This section describes a search: at which share of K replaced by Cs does the lattice parameter c of K2AgBi (Cmcm) come to 6.935 Å, within 0.030 Å? The calculations were done with PBE, using VASP. The choice is limited to 0, 25, 75 and 100 %. Runs at other settings are not possible.

We start at 100 % and obtain 7.152 Å.

Because the first run already sat at the end of the range and came out too high, every remaining setting lies on one side of it. We therefore continued with 25 % and obtained 6.622 Å.

A straight line through the last two runs reaches the target at about 69 %. The nearest available setting is 75 %, which gives 6.944 Å.

That is close enough to the target of 6.935 Å, and the search stops after three runs.